This search looks for the share of Co replaced by Rh giving AlCo (CsCl type) a lattice parameter a of 4.177 Å, with a tolerance of 0.010 Å. Each run is a PBE calculation in VASP. Runs can only be done at 0, 33.3, 66.7 and 100 %. Nothing in between is available.

We begin at 0 %, which gives 4.031 Å.

As the opening run used the end-most setting and the result was too low, the search can only go one way from here. 66.7 % gave 4.178 Å.

This meets the target of 4.177 Å to within the tolerance, and the search ends.